The aim here is to find the biaxial strain in the (0001) plane at which CaMg2Sb2 (P-3m1) has a volume per atom of 28.408 Å³, within 0.050 Å³. The volume per atom was calculated with PBEsol in GPAW 26.7.0. Only the settings 0, +1, +2 and +3 % are accessible in these calculations.

The first run, at 0 %, gives 27.701 Å³. Our value is too low. We know that stretching a crystal usually gives it more volume, so the next setting to try is +1 %, and it yields 28.069 Å³. A straight line through the last two runs reaches the target at about +1.9 %. The nearest available setting is +2 %, which gives 28.435 Å³. This value is close enough to the target of 28.408 Å³, and no further runs are needed.